The question was at which biaxial strain in its plane the film height of CdPbO2 (single layer) reached 1.77 Å, within 0.01 Å. We answered it with PBEsol calculations in GPAW 26.7.0. We could run the calculations at -2, -1, 0, +1 and +2 % and at no other settings.

First we tried 0 %. That gave 1.69 Å. This was too low. With one run only, the direction was unknown. A run at +2 % gave 1.57 Å. We drew a straight line through the last two results. It hit the target near -1.3 %. We ran the closest setting, -1 %, and got 1.75 Å. The direction was right and the step too short. So we tried -2 %, further on. The value was 1.80 Å. We stopped here. The neighbours -2 % and -1 % gave results on either side of the target of 1.77 Å, but both fell outside the tolerance. The closer was -1 %, at 1.75 Å. Interpolating linearly between them gave roughly -1.4 %.